Our aim was to find a candidate among 12 crystals of four elements with a density within 0.2 g/cm³ of 5.4 g/cm³. The calculations were done one crystal at a time in UPET 0.3.1 with PET-OMat-S. Here is the mean atomic mass of each candidate, which is known before the search starts.

```
candidate           mean atomic mass (u)
InBSbN (P3m1)                       65.3
TaCrMo4N6 (P3m1)                    58.4
Sr2HfMnO6 (I4/m)                    50.5
Fe2Ni4PdPt (Amm2)                   81.0
ZrHfRuN3 (P3m1)                     68.8
YSc3InN5 (Cm)                       40.9
Co2Pd2SiGe (P-6m2)                  71.9
MnFe2Ni2Pt3 (Cmmm)                 108.7
ZrCrCN (P4/mmm)                     42.3
MgGePb2N4 (C2)                      70.9
InB3P2N2 (P3m1)                     29.7
TiRuWC (P6_3mc)                     86.2
```

Among crystals of four elements, earlier results show that a higher density is mostly found where the mean atomic mass is higher. This guided our choice.

1. First we calculated TiRuWC: 11.1 g/cm³.
2. This is higher than we want, so we went to YSc3InN5, whose mean atomic mass of 40.9 u is lower. We get 5.4 g/cm³.

This crystal fits the target of 5.4 g/cm³, and the search ends after two runs.